The aim is to find the strain along [100] under uniaxial stress at which BiFeO3 (P4mm) has a band gap of 0.471 eV (within 0.002 eV), using rev-vdW-DF2 calculations carried out with VASP. At -1.5, 0, +1.5 and +3 %, and at no other setting, runs could be performed.

Starting at 0 %, the calculation yields 0.426 eV. Because the value is too low and one point alone gives no direction, the next run is placed at +1.5 %. It yields 0.470 eV. The result meets the target of 0.471 eV within the tolerance, which ends the search.